# On the pressure needed for a given density in Si2SnC (Pmm2)

The question here is the pressure at which Si2SnC (Pmm2) attains a density of 4.78 g/cm³, within 0.04 g/cm³, and it is answered by calculations with PBEsol in VASP. Runs could be performed at 0, 2.5, 5 and 10 GPa and at no other settings.

A first calculation at 0 GPa gives 4.50 g/cm³. The value so far was too low. Since pressure raises the density, the next run moved to 5 GPa, which gave 4.71 g/cm³.

Continuing in the same direction to 10 GPa gives 4.89 g/cm³, since the last step did not go far enough. In the end, none of the available settings is suitable. The target of 4.78 g/cm³ sits between the results of 5 GPa and 10 GPa, neither of which is close enough. The best available is 5 GPa, at 4.71 g/cm³, while linear interpolation points to about 6.9 GPa.